# Crystals that contain nitrogen with a prescribed shear modulus

The search covers 12 crystals that contain nitrogen, with a shear modulus of 56 GPa, within 5 GPa, as the aim. One candidate at a time is calculated with PET-OMAD-S in UPET 0.3.1.

The formation energy of each candidate, known from earlier calculations, is listed below.

```
candidate     structure  formation energy (eV/atom)
MgGeN2            I-42d                     −0.6863
Ti3CN2             Immm                     −1.6674
GaInSbN              Pm                      0.0713
Sc3Al2GaN6           R3                     −1.4092
Hf4CN2             Cmme                     −1.4454
Al2In3As4N          R3m                     −0.1349
TiMoN            P2_1/c                     −1.0061
HfNb7N8            Cmmm                     −1.2791
Ta2Nb4N3           C2/m                     −1.0809
Mg4Si2GeSnN8         P1                     −0.9246
AlIn5N6            P3m1                     −0.2014
Hf5Nb3N8           P2/m                     −1.6741
```

Among crystals that contain nitrogen, a higher formation energy has mostly come with a lower shear modulus in earlier results, which guides the selection.

1. The calculation for Hf4CN2, taken first, yields 124 GPa.
2. Since the result is too high, MgGeN2 is taken next, with its higher formation energy of −0.6863 eV/atom. It gives 77 GPa.
3. A linear estimate from the last two results places the target near a formation energy of −0.3471 eV/atom. The closest remaining candidate is AlIn5N6 (−0.2014 eV/atom), which gives 53 GPa.

This crystal matches the target, and the search ends here.